The pressure at which Li2S (antifluorite) reaches a chosen volume per atom

We look for the pressure that brings the volume per atom of Li2S (antifluorite) to 13.010 Å³, allowing a deviation of 0.200 Å³. The runs are WC calculations carried out in SIESTA. Calculations are available only at 0, 5, 10, 15 and 20 GPa, so the answer has to be chosen from among these settings.

At 0 GPa, the first run gives a value of 15.587 Å³. We know that pressure lowers the volume per atom. With the value so far too high, this tells us to continue with 10 GPa, and that run yields 13.080 Å³. With this result inside the tolerance, the search is finished.